We want to know at which share of Hf replaced by Zr the lattice parameter a of HfS2 (CdI2 type) comes to 3.6265 Å, give or take 0.0020 Å. The calculations were done with rev-vdW-DF2 in VASP. Keep in mind that we can run it at 0, 33.3, 66.7 and 100 %, and at no other setting.

The first setting tried was 0 %, and it gave 3.6128 Å.

The first run was at one end of the available settings, and its result came out too low. That leaves only the settings on one side, so the next run used 33.3 %, which gives 3.6265 Å.

This result is close enough to 3.6265 Å, so no further runs are needed. The search took two runs in total.